Finding the biaxial strain in the (100) plane that gives Cu2SnS3 (Cc) the wanted volume per atom

This entry searches for the biaxial strain in the (100) plane at which the volume per atom of Cu2SnS3 (Cc) is 20.612 Å³, allowing 0.040 Å³. PBE+D3 calculations in SIESTA 5.4.2 supply the values. Runs are possible only at the following settings: -1.6, -0.8, 0, +0.8 and +1.6 %.

Starting at 0 %, the calculation gives 20.210 Å³.

The value so far is too low. Since stretching a crystal usually gives it more volume, the next run moves to +0.8 %, which gives 20.408 Å³.

A linear estimate from the last two points puts the target near +1.62 %. I run at +1.6 %, the closest setting, and get 20.609 Å³.

With this result inside the tolerance, the search is complete after three runs.

The table below lists all runs described above, in the order in which they were made.

| strain (%) | volume per atom (Å³) |
|---|---|
| 0 | 20.210 |
| 0.8 | 20.408 |
| 1.6 | 20.609 |